Biaxial strain in the (010) plane needed for a given density of WMo3N4 (Cm)

Which biaxial strain in the (010) plane gives WMo3N4 (Cm) a density of 10.92 g/cm³, within 0.01 g/cm³? Runs with r2SCAN in the unnamed code are used to find it. Runs are available only at -2.4, -1.6, -0.8 and 0 %.

Run one is at 0 % and gives 10.85 g/cm³. So far the result is too low. Because stretching a crystal usually lowers its density, the search moved to -1.6 %. That run gave 11.01 g/cm³.

From a straight line through the last two runs, the target lies at about -0.70 %. At -0.8 %, the nearest setting, the result is 10.92 g/cm³. The target of 10.92 g/cm³ is reached within the tolerance. The search ends here after three runs.